### Tuning the volume per atom of PbZrO3 (Cmcm) through the strain along [100] under uniaxial stress

For PbZrO3 (Cmcm), we look for the strain along [100] under uniaxial stress that brings the volume per atom to 14.230 Å³, allowing a tolerance of 0.009 Å³. Each run is an r2SCAN calculation in VASP. Only the following settings can be computed: 0, +0.8, +1.6 and +2.4 %.

At 0 %, the first calculation yields 14.174 Å³. The result is too low. Physics helps with the next choice here: stretching a crystal usually gives it more volume. Following this, we move to +0.8 %, which gives 14.235 Å³. This value is close enough to the target, so the search is finished.